The question was which of 14 crystals of three elements would give a density of 3.62 g/cm³, with a tolerance of 0.20 g/cm³. Candidates were calculated one after the other with PET-OMat-S in UPET 0.3.1.

The table below gives the mean atomic mass of every candidate, which was known beforehand.

| candidate | structure | mean atomic mass (u) |
|---|---|---|
| V5SnN6 | C2/m | 38.12 |
| KMnP | P4/nmm | 41.67 |
| Cu2NCl | P3m1 | 44.14 |
| Hf2SiN4 | Cc | 63.01 |
| Co2PtSi6 | Immm | 53.50 |
| Al2PN | Pmc2_1 | 24.74 |
| TaCr3Si4 | R3 | 56.16 |
| ZrNiSi2 | Pmm2 | 51.52 |
| Al3CoIr4 | P3m1 | 113.59 |
| Zr3TaC4 | R-3m | 62.83 |
| CrCoSb4 | P2/m | 99.66 |
| Zr3Nb3C4 | P3m1 | 60.04 |
| Cu2GeO4 | I-42m | 37.67 |
| MgPbP2 | I-42d | 73.36 |

Previous results for crystals of three elements pointed to a higher density in those with a higher mean atomic mass, and this served as the guide for the search.

The calculation for the first candidate, KMnP, gave 2.68 g/cm³. The result was below the target, and we moved to a higher mean atomic mass with ZrNiSi2 (51.52 u), which gave 5.61 g/cm³. From the last two results, a linear estimate pointed to a mean atomic mass of about 44.83 u. Among the remaining candidates, Cu2NCl was closest, with 44.14 u, and its result was 4.94 g/cm³. At this point the search was ended. The results gathered over three runs and the rule behind the search indicated a mean atomic mass between 41.67 u and 44.14 u for the wanted crystal, but no candidate that had not yet been tried lay there. The closest value recorded was 2.68 g/cm³, found for KMnP.